We next determine the biaxial strain in the (110) plane that gives TiVO4 (I-4m2) a maximum atomic spin moment of 0.920 μB, within 0.004 μB, through a series of PBEsol calculations in VASP. Runs are available at -2, -1, 0, +1 and +2 % and at no other settings.

Beginning at 0 %, we find 0.896 μB. The result is below the target, but from one run the direction to take is unclear. A run at +2 % gives 0.936 μB. A straight line through the last two runs reaches the target at about +1.2 %. The nearest available setting is +1 %, which gives 0.919 μB. This is within the tolerance of the target value, so the search ends here after three runs.

The table below lists all of the runs described above, in the order in which they were carried out.

```
strain (%),max. spin moment of an atom (μB)
0,0.896
2,0.936
1,0.919
```